# Finding a crystal with a target formation energy among crystals that contain zirconium

Candidate by candidate, PBEsol calculations in GPAW 26.7.0 test 12 crystals that contain zirconium for a formation energy within 0.10 eV/atom of −1.07 eV/atom.

Earlier calculations already give the mean nearest-neighbour distance of each candidate, listed below.

```
candidate              mean nearest-neighbour distance (Å)
Zr3HfPt4Ge4 (P-43m)                                 2.6490
ZrHfGe2O6 (R3m)                                     1.9933
ZrCoBi (half-Heusler)                               2.6571
ZrNb2Ga9 (C2/m)                                     2.6775
Zr3HfSe8 (P-43m)                                    2.6580
ZrN (rock salt)                                     2.2720
ZrTl (P4/nmm)                                       3.0085
Zr6ZnCo (Pm-3)                                      2.7142
BaSrZrHfO6 (Pmmm)                                   2.2426
Mg4ZrSnO8 (P2/m)                                    2.0386
Zr2NbRu3Si3 (Amm2)                                  2.5375
ZrTi2N3 (P-3m1)                                     2.1470
```

For crystals that contain zirconium, earlier results link the two properties: where the mean nearest-neighbour distance is larger, the formation energy is mostly higher too. That pattern steers the search.

1. ZrTi2N3 goes first, with a formation energy of −1.88 eV/atom.
2. Too low. We turn to ZrN, whose mean nearest-neighbour distance is larger at 2.2720 Å, and obtain −1.97 eV/atom.
3. ZrN goes the wrong way, which shows that the mean nearest-neighbour distance alone does not decide the outcome. We carry on. Since the value lies below the target, we choose Zr3HfPt4Ge4 for its larger mean nearest-neighbour distance, 2.6490 Å. Its result is −1.02 eV/atom.

That matches the target of −1.07 eV/atom, and the search ends after three runs.